Ru (hcp): matching a target density of states near the Fermi level by varying the share of Ru replaced by Ir

The task was to set the share of Ru replaced by Ir so that Ru (hcp) had a density of states near the Fermi level of 0.82 states/eV per atom, within 0.01 states/eV per atom. Calculations with vdW-DF-C09 in SIESTA answered it. The answer had to come from runs at 0, 25, 50, 75 and 100 %. Those were the only settings allowed.

A first run at 25 % came out at 0.84 states/eV per atom.

That was too high. One run did not show which way to go, so we tried 75 %. It gave 1.09 states/eV per atom.

That moved away from the target. So the next run was at 0 %, on the other side. It gave 0.82 states/eV per atom.

This was within the tolerance. The search stopped.